## Selecting from crystals of space group Imma that contain fluorine by formation energy

Which of 10 crystals of space group Imma that contain fluorine reaches a formation energy of -2.896 eV/atom, within 0.040 eV/atom? To answer this, the formation energy is computed with PBE+U in VASP for one candidate at a time. For all candidates the mean atomic mass is known in advance, as the following table shows.

| candidate | mean atomic mass (u) |
|---|---|
| KVFeF6 | 29 |
| CsMn2F5 | 42 |
| CsCoPtF6 | 56 |
| RbVAgF6 | 40 |
| RbCdNiF6 | 41 |
| CsTiMnF6 | 39 |
| CsAlFeF6 | 37 |
| KCrNiF6 | 29 |
| RbCoCuF5 | 38 |
| CsGaNiF6 | 42 |

The choice is guided by earlier results for crystals of space group Imma that contain fluorine, where the formation energy is mostly higher when the mean atomic mass is higher.

The first calculation, for CsAlFeF6, yields -3.344 eV/atom.

This is too low, so the next candidate should have a higher mean atomic mass. The choice is CsMn2F5, whose mean atomic mass is 42 u, and it gives -2.899 eV/atom.

The result matches the target of -2.896 eV/atom within the tolerance, so the search stops with this crystal.